Candidates among crystals of space group Cmmm for a set density

PBE calculations in VASP 6.6.1 are run on 10 crystals of space group Cmmm, one at a time, until one shows a density of 12.4 g/cm³ within 0.3 g/cm³. The following table gives the mean atomic mass, already known, for each candidate.

| candidate | mean atomic mass (u) |
|---|---|
| Ga7InN8 | 45 |
| LiZr2InNi | 73 |
| Nb2WO8 | 45 |
| MgCu3 | 54 |
| HfTa2NbC4 | 85 |
| Ba2Cl2O | 72 |
| La2ScAl3O9 | 37 |
| Cr2MoO9 | 29 |
| ZrHf5C2N4 | 89 |
| ZrHfN | 95 |

Earlier results for crystals of space group Cmmm show that those with a higher mean atomic mass mostly have a higher density. This guides the choice.

The first calculation, for La2ScAl3O9, gives a density of 5.7 g/cm³. To raise the value, the next choice has a higher mean atomic mass: ZrHf5C2N4, with 89 u, giving 12.2 g/cm³. This crystal is the match, and the search concludes.